We want to find the biaxial strain in its plane at which Cu2WS4 (single layer) has an electron affinity of 4.15 eV, to within 0.01 eV. The calculations are done with HSE06 in Quantum ESPRESSO. We took the crystal structures from an earlier relaxation with r2SCAN. No settings other than 0, +1, +2 and +4 % can be used for a run.

We start at 0 % and obtain 4.10 eV. Because the opening run was made at an extreme setting and already gave a value that is too low, the search can only move in one direction. We continue with +1 %, which yields 4.15 eV. This lies within the tolerance around the target of 4.15 eV, so the search ends after two runs.